To identify which of 15 phosphorus-doped crystals has a substitution energy of 3.972 eV within 0.300 eV, we compute the substitution energy of individual candidates sequentially with PBEsol in the unnamed plane-wave code.

The change in volume per atom of each candidate, known from earlier calculations, is listed below.

| candidate | crystal structure | defect | change in volume (%) |
|---|---|---|---|
| AlSb | zinc blende | P-doped, cell of 32 atoms | -2.20 |
| Nb4CN2 | I-4m2 | P-doped, cell of 35 atoms | 2.61 |
| CaMoO4 | I4_1/a | P-doped, cell of 24 atoms | 6.60 |
| La6Bi3SbAs2 | C2/m | P-doped, cell of 36 atoms | -1.36 |
| GeNi2O4 | spinel | P-doped, cell of 56 atoms | 2.05 |
| Ag3BiTe4 | C2/m | P-doped, cell of 24 atoms | -3.29 |
| TaNbN2 | P-6 | P-doped, cell of 36 atoms | 2.96 |
| TiSiGeSnO8 | Imm2 | P-doped, cell of 36 atoms | 4.75 |
| MgB2 | P6/mmm | P-doped, cell of 72 atoms | 1.36 |
| GeTe2O6 | P2_1/c | P-doped, cell of 36 atoms | 3.09 |
| MgGeAs2 | I-42d | P-doped, cell of 32 atoms | -0.14 |
| Ga2Ag2TeS3 | C2 | P-doped, cell of 32 atoms | -0.06 |
| BeTe | zinc blende | P-doped, cell of 54 atoms | -1.48 |
| ZrZnN2 | P3m1 | P-doped, cell of 36 atoms | 2.61 |
| RuO2 | P4_2/mnm | P-doped, cell of 24 atoms | 4.33 |

For phosphorus-doped crystals, prior data suggest that the change in volume per atom and the substitution energy rise together: a larger change in volume per atom mostly coincides with a higher substitution energy. This relation is used to guide the search.

The search starts with P-doped GeTe2O6, which gives 4.746 eV. This result is too high, so a crystal with a smaller change in volume per atom is chosen next: P-doped GeNi2O4, with a change in volume per atom of 2.05 %. It gives 3.638 eV. This result is too low, so a crystal with a larger change in volume per atom is chosen next: P-doped Nb4CN2, with a change in volume per atom of 2.61 %. It gives 3.010 eV. Contrary to the rule of thumb, P-doped Nb4CN2 moved the result away from the target. Evidently the change in volume per atom does not account for everything, and the search goes on. With the result too low, P-doped TaNbN2 is selected for its larger change in volume per atom (2.96 %). Its calculated value is 3.954 eV. Its result meets the target of 3.972 eV, so this is the crystal that was looked for.